**Finding the share of As replaced by Sb that gives Al3GaAs3P (Pm) its wanted lattice parameter b**

For Al3GaAs3P (Pm), we search for the share of As replaced by Sb that brings the lattice parameter b to 4.14 Å, within 0.01 Å. Each run uses r2SCAN in VASP 6.6.1. Only the settings 0, 33.3, 66.7 and 100 % are available for a run, and the search stays within them.

The search begins at 0 %, which gives 3.97 Å. The search starts at the end of the available range, but the value there is too low. As a result, every remaining candidate lies on one side, and 33.3 % comes next. It yields 4.05 Å. A straight line through the last two runs reaches the target at about 71 %. The nearest available setting is 66.7 %, and it gives 4.13 Å. This meets the target of 4.14 Å within the tolerance, after three runs in total.